For FeCoB (Fmmm), which share of Fe replaced by Mn gives a lattice parameter c of 7.252 Å, within 0.003 Å? We answer this with calculations in UPET, using PET-OMat-S. Calculations can be run only at the following settings: 0, 25, 50, 75 and 100 %.

The search starts at 0 %. The result there is 7.187 Å. With the first run already at an end of the range and its value too low, there was just one direction left to go. Moving that way to 50 % gave 7.200 Å. The last step went the right way but not far enough, so the next run is at 100 %, further on. It gives 7.251 Å. The result falls within the tolerance, so no further runs are needed. In all, three runs were made.